The aim is to find which of 13 crystals that contain selenium has a band gap of 0.6 eV, within 0.1 eV. The band gap is calculated with PBE in FLEUR, one candidate at a time. The underlying structures come from a prior relaxation with PBEsol.

For all candidates, the mean atomic mass is known beforehand:

\begin{tabular}{lrr}
\hline
candidate & structure & mean atomic mass (u) \\
\hline
Au2SeO2 & I4/mmm & 101.0 \\
Zn2TeSe & R3m & 84.3 \\
Ge3TeSeS & P3m1 & 76.1 \\
Sn4Pb2Se3S3 & P2/m & 101.9 \\
ZnHgSe2 & R-3m & 106.0 \\
Pb5Te2Se2S & R3m & 148.1 \\
LuSe & wurtzite & 127.0 \\
Mg3TeSe2 & P3m1 & 59.7 \\
Mg5Te3Se2 & I-4m2 & 66.2 \\
ZrPbSeO2 & P4/mmm & 81.9 \\
Pb2SeS & P4/nmm & 131.4 \\
TaAlSe2O2 & Cmmm & 66.3 \\
ZnSe & zinc blende & 72.2 \\
\hline
\end{tabular}

In crystals that contain selenium, earlier results link a higher mean atomic mass mostly to a smaller band gap. This trend guides which candidate comes next.

First, Pb2SeS is calculated: 0.2 eV.

The value is below the target. A candidate with a lower mean atomic mass, ZnHgSe2 at 106.0 u, gives 0.0 eV.

The result for ZnHgSe2 runs against the rule of thumb and away from the target, showing that more than the mean atomic mass counts. The search goes on. Since the value falls short of the target, Zn2TeSe follows, with a lower mean atomic mass (84.3 u) and a result of 0.6 eV.

The result is within tolerance, and the search ends with this crystal after three runs.